The maximum zone-centre phonon frequency without LO shift of 9 crystals of space group I4mm is computed candidate by candidate at the SevenNet-0 level in SevenNet 0.13.0 until a value of 225.8 cm⁻¹ within 20.0 cm⁻¹ is obtained.

For each candidate, the bulk modulus obtained in earlier calculations is summarised in the table below.

```
candidate   bulk modulus (GPa)
YScInN3                 163.31
BaCo2AsP                 75.37
CaLaAlO4                146.06
HfTa2Nb2N5              317.34
La4BiSb                  52.33
ScIrSi3                 129.53
SmMn2AlAs                78.42
NiIrRuSi6               139.20
AlGaInN3                165.41
```

For crystals of space group I4mm, it is known from earlier results that the maximum zone-centre phonon frequency without LO shift is mostly higher where the bulk modulus is higher. This relation is applied when candidates are chosen.

The search begins with CaLaAlO4, for which a maximum zone-centre phonon frequency without LO shift of 689.4 cm⁻¹ is calculated.

As the result is too high, BaCo2AsP is calculated next, its bulk modulus of 75.37 GPa being lower. It yields 353.3 cm⁻¹.

A lower bulk modulus is sought next because the value is too high, and La4BiSb, with a bulk modulus of 52.33 GPa, gives 106.7 cm⁻¹.

The search was concluded without a match. Based on the results obtained and the selection rule applied, the sought crystal is expected to have a bulk modulus between 52.33 GPa and 75.37 GPa, but no untried candidate falls within this interval. The closest result, 106.7 cm⁻¹, was obtained for La4BiSb.